Dependence of the density of ZrTe (WC type) on share of Te replaced by S

At which share of Te replaced by S does the density of ZrTe (WC type) come to 5.77 g/cm³, within 0.09 g/cm³? The question is addressed by calculations with r2SCAN, carried out in the unnamed code. Because the runs were restricted to 0, 33.3, 66.7 and 100 %, intermediate settings are not considered here.

Starting at 66.7 %, the calculation returns 6.38 g/cm³. With the result above the target and no direction yet known, a second run at 0 % is needed. It gives 7.49 g/cm³. Reversing direction after the wrong step, the next run is made at 100 % and yields 5.72 g/cm³. The result is close enough to the target value of 5.77 g/cm³, so the search ends after three runs. An interpolation between the calculated points places exactly 5.77 g/cm³ at about 97.5 %.